## Locating the pressure at which NaLi3H8N4 (C2) attains a given band gap

We seek the pressure at which the band gap of NaLi3H8N4 (C2) equals 3.117 eV to within 0.030 eV. The calculations use PBEsol as implemented in the unnamed code. Runs are limited to 0, 1.5, 3 and 4.5 GPa, and no intermediate settings are available.

We begin at 0 GPa, which gives 2.592 eV. At the extreme setting used first, the value was too low. Settings on one side are therefore the only ones left, and 1.5 GPa was tried next. It gave 2.795 eV.

The last two results define a straight line that meets the target at about 3.9 GPa. At 4.5 GPa, the nearest setting available, the value is 3.119 eV. With this, the target of 3.117 eV is met within the tolerance, and the search stops here.